The target was a volume per atom of 14.05 Å³ for Ti5NiSi2B (Amm2), with a tolerance of 0.02 Å³, and the setting to find was the biaxial strain in the (001) plane. All runs used CHGNet 0.3.0 in the chgnet package. The calculations could only be run at -1, 0, +1 and +2 %.

At 0 %, the first result was 13.89 Å³. The result so far was too low, and stretching a crystal usually gives it more volume. That pointed to +1 % as the next setting, which gave 13.99 Å³. From a linear estimate based on the last two runs, the target lay at about +1.6 %. I used +2 %, the nearest setting available, and got 14.09 Å³. The target of 14.05 Å³ could not be reached with the available settings. It sat between the results for the adjacent settings +1 % and +2 %, neither of which was within the tolerance. +2 % was the closer one, at 14.09 Å³, and linear interpolation suggested about +1.6 %.

Below is the full list of runs, in the same order as they were made.

| strain (%) | volume per atom (Å³) |
|---|---|
| 0 | 13.89 |
| 1 | 13.99 |
| 2 | 14.09 |